This section describes a search: at which pressure does the density of SrMg (CsCl type) come to 2.23 g/cm³, within 0.06 g/cm³? The calculations were done with r2SCAN, using the unnamed code. We can run the calculation at -2, -1, 0, 1.8, 4.2, 9, 18, 30, 45 and 60 GPa, and at no other setting.

At -1 GPa, the first calculation gives 2.38 g/cm³. The result so far is too high, and pressure raises the density. On that basis the search continues with -2 GPa, which returns 2.23 g/cm³. The result lies within the tolerance, which completes the search after two runs.